The target is a mean nearest-neighbour distance of 2.3584 Å for AlCuSeS (P-4), with a tolerance of 0.0040 Å. We vary the share of Se replaced by Te and compute each setting with PET-MAD-S 1.6+D3(BJ) in UPET. We restrict the calculations to the settings 0, 25, 50, 75 and 100 %, since the setup admits no others.

At 0 %, the first calculation yields 2.3130 Å. The first run uses the outermost setting and returns a value that is too low, so every remaining candidate lies on one side of it. The next run uses 25 % and gives 2.3273 Å. A straight line through the last two runs reaches the target at about 79 %. The nearest available setting is 75 %, and it gives 2.3557 Å. With this result inside the tolerance around the target of 2.3584 Å, the search concludes after three runs.